This memo tracks a search on TaC (rock salt). The biaxial strain in the (110) plane is varied until the Fermi velocity is 9.416 ×10⁵ m/s within 0.020 ×10⁵ m/s. All runs use LDA in FLEUR. Structures were not relaxed in these runs. They had been relaxed earlier with PBEsol. Runs are possible at 0, +0.75, +1.5 and +2.25 % only.

Start at 0 %. Result: 9.533 ×10⁵ m/s.

Too high on the first run, which used an end setting. The remaining settings all lie on one side. Next: +1.5 %. Result: 9.289 ×10⁵ m/s.

A straight line through the last two runs reaches the target at about +0.72 %. The nearest available setting is +0.75 %. It gives 9.409 ×10⁵ m/s.

That meets the target of 9.416 ×10⁵ m/s within the tolerance. No further runs are needed.